**Screening crystals that contain oxygen for a target band gap**

The question is which of 11 crystals that contain oxygen has a band gap of 3.6 eV, within 0.2 eV. We calculate the band gap with PBEsol in Quantum ESPRESSO, one candidate at a time. We start from the mean nearest-neighbour distance of each candidate, which earlier calculations provide:

<table>
<tr><th>candidate</th><th>structure</th><th>mean nearest-neighbour distance (Å)</th></tr>
<tr><td>Ca2CuCl2O2</td><td>I4/mmm</td><td>2.3038</td></tr>
<tr><td>YTaO4</td><td>I4_1/amd</td><td>1.9180</td></tr>
<tr><td>MgSiO3</td><td>Imm2</td><td>1.8110</td></tr>
<tr><td>Cd2MoSiO7</td><td>Cm</td><td>1.7942</td></tr>
<tr><td>Ca2TiNiO6</td><td>P4/mmm</td><td>2.0083</td></tr>
<tr><td>Ca2FeNiO6</td><td>P4/mmm</td><td>1.9851</td></tr>
<tr><td>HfTa2O6</td><td>P-3m1</td><td>2.1217</td></tr>
<tr><td>Sr2VFeO6</td><td>P4/mmm</td><td>2.0358</td></tr>
<tr><td>Na2Si2O5</td><td>I4_1/a</td><td>1.7762</td></tr>
<tr><td>ZrHf2Si3O12</td><td>P1</td><td>1.7108</td></tr>
<tr><td>LaYTaNbO8</td><td>C2</td><td>1.9712</td></tr>
</table>

A useful guide comes from earlier results for crystals that contain oxygen: where the mean nearest-neighbour distance is larger, the band gap is mostly smaller. Our first calculation was for YTaO4. Its band gap is 4.4 eV. That is too high, so the next candidate should have a larger mean nearest-neighbour distance. We chose Ca2FeNiO6, whose mean nearest-neighbour distance is 1.9851 Å, and it gives 0.0 eV. The last two results define a straight line that reaches the target at a mean nearest-neighbour distance of about 1.9302 Å. Among those left, LaYTaNbO8 is closest (1.9712 Å), and its result is 3.6 eV. This crystal meets the target within the tolerance, so no further candidates were needed after three runs.